**Determination of the pressure required for a target mean nearest-neighbour distance in InTlSe2 (I4/mcm)**

The aim was to identify the pressure at which InTlSe2 (I4/mcm) has a mean nearest-neighbour distance of 2.7462 Å, within 0.0040 Å. To this end, PET-OMAD-S calculations were carried out with UPET. The available settings are restricted to 0, 1.5, 3, 4.5 and 6 GPa.

The first calculation, performed at 0 GPa, yielded 2.8156 Å.

The value obtained so far was too high. Since pressure usually brings the atoms closer together, the search moved to 3 GPa, which gave 2.7731 Å.

From a straight line through the two most recent points, the target is expected at about 4.9 GPa. The run at 4.5 GPa, the nearest available setting, yielded 2.7573 Å.

A straight line through the last two runs reaches the target at about 5.6 GPa. The nearest available setting, 6 GPa, gave 2.7437 Å.

The deviation from the target of 2.7462 Å is smaller than the tolerance, and the search was stopped at this point.